## Finding the strain along [010] under uniaxial stress that gives ZrTiN (Cmmm) a chosen transverse strain

For ZrTiN (Cmmm), we search for the strain along [010] under uniaxial stress that brings the transverse strain to −0.26 %, allowing a deviation of 0.05 %. All runs use PBE in Quantum ESPRESSO. Only the following settings are available for runs: -2, -1, +1 and +2 %.

The first run, at −1 %, gives 0.24 %. The value so far is too high. Since a crystal that is stretched in one direction usually shrinks across it, the next setting should be +2 %. The run at +2 % gives −0.47 %. Drawing a straight line through the last two results, we expect the target near +1.1 %. We run at +1 %, the closest setting available, and obtain −0.23 %. This result is close enough to the target of −0.26 %, and we stop here after three runs.